**Selecting from crystals of space group C222 by formation energy**

The search covers 9 crystals of space group C222, with a formation energy of −2.44 eV/atom, within 0.02 eV/atom, as the aim. One candidate at a time is calculated with MACE-MPA-0 in MACE.

The table below lists the mean nearest-neighbour distance of every candidate, taken from earlier calculations.

| candidate | mean nearest-neighbour distance (Å) |
|---|---|
| In8CuAg3 | 2.893 |
| Ti2SiGe3 | 2.612 |
| In8AuPd | 2.822 |
| Cr2MoSi6 | 2.458 |
| GaGe2Sb3Se8 | 2.766 |
| Cs3Zr3CuAu2N6 | 2.350 |
| Al8Cu3Ag | 2.563 |
| Ti2CO6 | 1.575 |
| CdAuSn8 | 2.934 |

The choice is guided by earlier results for crystals of space group C222, in which the formation energy is mostly higher where the mean nearest-neighbour distance is larger.

The calculation for Cr2MoSi6, taken first, yields −0.37 eV/atom.

Since the result is too high, Ti2CO6 is taken next, with its smaller mean nearest-neighbour distance of 1.575 Å. It gives −2.44 eV/atom.

This crystal is therefore the one sought, found after two runs.